At which biaxial strain in the (001) plane does the mean nearest-neighbour distance of Sc2Ga3InN6 (Pm) reach 2.1440 Å, within 0.0004 Å? This is answered by calculations with PBEsol in VASP. Within this protocol, a run can be made at each of -1, 0, +1 and +2 %, and at no setting outside this list.

A first calculation at +2 % returns 2.1450 Å.
The value so far is too high. Since stretching a crystal usually moves its atoms apart, the next run moves to +1 %, which gives 2.1440 Å.
The result lies close enough to the target of 2.1440 Å, and the search stops after two runs.